Problem: at which strain along [0001] under uniaxial stress does the uniaxial stress of Mg2SiSnO6 (R3) reach -7.407 GPa, within 0.700 GPa? Calculations with rigid-ion Morse in LAMMPS answer this. Admissible settings: -3, -1.5, +1.5 and +3 %. No intermediate values can be computed.

Starting at -1.5 % gives -3.461 GPa.

The value so far is too high. Since more stretching needs more tensile stress, the next run uses -3 %. It gives -7.009 GPa.

The deviation from the target -7.407 GPa is within the tolerance. The search ends here.